My aim was to find the strain along [0001] under uniaxial stress for which the uniaxial stress of VWCN (R3m) comes to 5.94 GPa with an accuracy of 0.60 GPa. I did this with PW91 in VASP. Only -2, -1, +1 and +2 % could be used as settings in my runs.

For a starting point I chose -2 %. This gave -6.77 GPa. The value so far was too low. Since more stretching needs more tensile stress, I moved to +1 %, which gave 3.14 GPa.

Using the last two runs for a linear estimate, I expected the target at roughly +1.8 %. At +2 %, the closest setting I had, the result was 6.12 GPa. The result is within the tolerance, which ended the search after three runs.